The question is which biaxial strain in its plane gives Ge3SnSe4 (single layer) an effective hole mass of 0.273 mₑ, within 0.008 mₑ. It was answered by calculations with PBE in GPAW 26.7.0 with local orbitals. Calculations are available only at the following settings: -1.6, -0.8, 0, +0.8 and +1.6 %.

The first run, at 0 %, gives 0.208 mₑ. The value is below the target. With only one point the direction is not yet known, so we tried -1.6 % next and got 0.156 mₑ. A straight line through the last two runs reaches the target at about +2.00 %. The nearest available setting is +1.6 %, which gives 0.287 mₑ. With the target bracketed by 0 % and +1.6 %, the next setting is +0.8 %, between them. The result is 0.249 mₑ. Neither +0.8 % nor +1.6 % gives a result within the tolerance, although these two neighbours enclose the target of 0.273 mₑ. A straight line between their results reaches the target near +1.31 %. The best available setting is +1.6 %, which gives 0.287 mₑ.

For reference, here are the runs from this entry in the order in which they were done.

```
strain (%)	hole mass (mₑ)
0	0.208
-1.6	0.156
1.6	0.287
0.8	0.249
```